Objective: a density of 5.53 g/cm³ ± 0.01 g/cm³ for GeC (zinc blende), reached by adjusting the biaxial strain in the (001) plane. Method: GFN1-xTB, run in tblite. The search is confined to -2, -1, 0, +1 and +2 %, since runs are possible at these settings only.

Starting at -2 %, the result is 5.80 g/cm³. The result so far is too high, and stretching a crystal usually lowers its density. On that basis the search continues with -1 %, which returns 5.73 g/cm³. Fitting a straight line to the last two results puts the target near +1.9 %. A run at +2 %, the nearest available setting, yields 5.53 g/cm³. This agrees with the target within tolerance, which ends the search.